This part searches for a value of the biaxial strain in the (0001) plane that brings the band gap of GaBP2 (R3m) to 0.713 eV. Results within 0.020 eV count as a match. The method is PBE+D3(BJ), and the program is Quantum ESPRESSO. We were limited to runs at 0, +1, +2 and +3 %.

The first calculation is at +1 %. The result is 0.509 eV. The result is below the target. With only one run, the direction is not yet known. A second run at +2 % gives 0.625 eV. A linear estimate from the last two runs puts the target near +2.8 %. The closest setting I can use is +3 %. The result there is 0.721 eV. The target of 0.713 eV is met within the tolerance. The search took three runs.